## Maximum zone-centre phonon frequency without LO shift among crystals of two elements

Which of 13 crystals of two elements has a maximum zone-centre phonon frequency without LO shift of 821.93 cm⁻¹, within 20.00 cm⁻¹? Candidates are calculated one after another with GFN1-xTB in tblite. For every candidate the mean atomic mass is already available:

| candidate | structure | mean atomic mass (u) |
|---|---|---|
| Ge13Sn | Cm | 75.9 |
| TiW6 | Fmmm | 164.4 |
| Si5Sn3 | P-4m2 | 62.1 |
| Ge5Sn3 | P-43m | 89.9 |
| Si3Sn5 | R3m | 84.7 |
| Rh7W | Fm-3m | 113.0 |
| SiGe3 | R3m | 61.5 |
| Si4Sn | R3m | 46.2 |
| Si7Ge5 | P3m1 | 46.6 |
| SiSn | zinc blende | 73.4 |
| SiC | P3m1 | 20.0 |
| AgC12 | P6/mmm | 19.4 |
| Ge3Sn | P2/m | 84.1 |

For crystals of two elements, earlier results show that the maximum zone-centre phonon frequency without LO shift is mostly lower where the mean atomic mass is higher. This rule guides which candidate comes next.

Si4Sn comes first. Its maximum zone-centre phonon frequency without LO shift is 466.04 cm⁻¹.

With the result too low, AgC12 is chosen for its lower mean atomic mass of 19.4 u. It returns 1495.75 cm⁻¹.

Since the result exceeds the target, SiC follows, its mean atomic mass being higher at 20.0 u. The result is 829.92 cm⁻¹.

With this result, the crystal sought has been found, and the search stops after three runs.